The target is a Debye temperature of 463 K, within 10 K. The candidates are 10 crystals of four elements. One candidate at a time is calculated with PET-OMat-S in UPET. Earlier calculations give the mean nearest-neighbour distance of each candidate. The table lists these values.

| candidate | structure | mean nearest-neighbour distance (Å) |
|---|---|---|
| TaAl2SbO8 | Cm | 1.8765 |
| TiTaCo12W2 | Amm2 | 2.5192 |
| NbAlCN | P4/mmm | 2.1842 |
| Fe6Co6NiPt | P4mm | 2.4508 |
| HfNb2Mo3N6 | P-62m | 2.2033 |
| Ga4SbAsP2 | Amm2 | 2.4501 |
| TaAlCoIr | P4mm | 2.5685 |
| Ti2Pt2SiGe | R3m | 2.5495 |
| GaCu4Ag2Sn | Amm2 | 2.6240 |
| Al2InAs2N | Imm2 | 2.2764 |

This search draws on earlier results for crystals of four elements. In those, the Debye temperature was mostly lower when the mean nearest-neighbour distance was larger. The next candidate is chosen accordingly.

1. The first candidate is Ti2Pt2SiGe. Its Debye temperature comes out as 334 K.
2. A result that is too low calls for a smaller mean nearest-neighbour distance. The candidate Al2InAs2N has 2.2764 Å. It yields 352 K.
3. The target is higher. Hence HfNb2Mo3N6 is tried, whose mean nearest-neighbour distance is smaller at 2.2033 Å. Its value is 664 K.

The search ends without a match. The results so far and the rule that guided the search place the wanted mean nearest-neighbour distance between 2.2033 Å and 2.2764 Å. No untried candidate has a mean nearest-neighbour distance in that range. The closest result was that of Al2InAs2N, at 352 K.